The task is to locate the strain along [0001] under uniaxial stress for which the maximum zone-centre phonon frequency without LO shift of BP (wurtzite) equals 845 cm⁻¹, with a tolerance of 2 cm⁻¹. All runs use SOGGA11 in VASP. Runs can be carried out at -3.6, -2.4, -1.2 and 0 %, and at no other settings.

For the first run, at 0 %, the value obtained is 800 cm⁻¹.
Because the opening run at the extreme end of the range already produced a value below the target, the search could move in one direction only. At -1.2 % the result was 810 cm⁻¹.
The direction of the last step was correct, but the target was not reached. Continuing to -3.6 % gives 845 cm⁻¹.
With this value inside the tolerance, no further runs are needed.